# Screening crystals of space group R3 that contain oxygen for a given longitudinal speed of sound

To find a longitudinal speed of sound of 8.5 km/s, within 0.1 km/s, among 8 crystals of space group R3 that contain oxygen, I ran SevenNet-0 calculations in SevenNet for one candidate after another. The table below gives the volume per atom of the candidates, taken from earlier calculations.

| candidate | volume per atom (Å³) |
|---|---|
| Hf2FeNiO6 | 11.86 |
| ScTiAl2O6 | 9.98 |
| CaCdSn2O6 | 13.74 |
| HfZn2SnO6 | 11.80 |
| Sc2FeBiO6 | 12.67 |
| Mg2SiGeO6 | 9.59 |
| Mg2HfSnO6 | 11.64 |
| Li7HfO6 | 9.99 |

The choice of the next candidate is guided by earlier results for crystals of space group R3 that contain oxygen, in which a larger volume per atom mostly coincided with a lower longitudinal speed of sound.

The first candidate is Mg2HfSnO6, with a calculated longitudinal speed of sound of 6.4 km/s. Since the result is below the target, I chose a crystal with a smaller volume per atom, namely Mg2SiGeO6 (9.59 Å³), which gave 8.4 km/s. At 8.4 km/s, Mg2SiGeO6 satisfies the target of 8.5 km/s, after two runs in total.